This entry searches 11 crystals of space group Fm-3m for a mean nearest-neighbour distance of 2.9324 Å within 0.0300 Å. Each candidate is calculated in turn with r2SCAN in the unnamed code. For every candidate the mean atomic mass is available beforehand:

| candidate | mean atomic mass (u) |
|---|---|
| BaZr2PbO6 | 62.3 |
| Ba2AlOsS6 | 68.4 |
| Ca2LiReO6 | 36.9 |
| YSn3 | 111.3 |
| Zr3Sn | 98.1 |
| Cs2AgBiCl6 | 79.5 |
| Ca6AuSiN2 | 49.4 |
| Ba2TaInO6 | 66.6 |
| Cs2PtCl6 | 74.8 |
| Ca2ZrSnO6 | 38.6 |
| KLaHf2O6 | 63.1 |

Earlier results for crystals of space group Fm-3m show that those with a higher mean atomic mass mostly have a larger mean nearest-neighbour distance. This trend guides the choice of candidates, and it applies only to crystals of space group Fm-3m.

1. The search begins with Cs2PtCl6, whose mean nearest-neighbour distance comes out at 2.6339 Å.
2. The result falls short of the target. Next is Zr3Sn, whose mean atomic mass is higher at 98.1 u, and it gives 3.0630 Å.
3. The result exceeds the target. Next is Cs2AgBiCl6, whose mean atomic mass is lower at 79.5 u, and it gives 2.9248 Å.

This crystal is the one that was looked for. No further candidates are checked.